## The search for a given minimum direct gap among crystals that contain zinc

Among 9 crystals that contain zinc, one with a minimum direct gap of 2.86 eV within 0.10 eV is sought. Candidates are calculated one after the other with PBE0+SOC using the unnamed code.

Values of the mean atomic mass, available beforehand for every candidate, are collected in the table below.

| candidate | structure | mean atomic mass (u) |
|---|---|---|
| Zn3Be2SeS4 | I-4m2 | 42 |
| TiZn2SnO6 | R3 | 39 |
| ZrTiZn2O6 | R3 | 37 |
| HfTiZn2O6 | R3 | 45 |
| Zn3Hg2SeS4 | I-4m2 | 80 |
| Mg2Zn3SeS4 | I-4m2 | 45 |
| Zn3Cd2SeS4 | I-4m2 | 63 |
| TiZn2GeO6 | R3 | 35 |
| TiZn2PbO6 | R3 | 48 |

For crystals that contain zinc, previous results suggest that the mean atomic mass and the minimum direct gap tend to move in opposite directions: those with a higher mean atomic mass mostly have a smaller minimum direct gap. This serves as a guide in the present search. The search begins with Zn3Be2SeS4, for which the calculation gives 4.50 eV. Since the result exceeds the target, the next candidate is chosen with a higher mean atomic mass. This is Zn3Cd2SeS4, with a mean atomic mass of 63 u, and its calculation yields 2.86 eV. This crystal is therefore the one that was sought, and the search ends after two runs.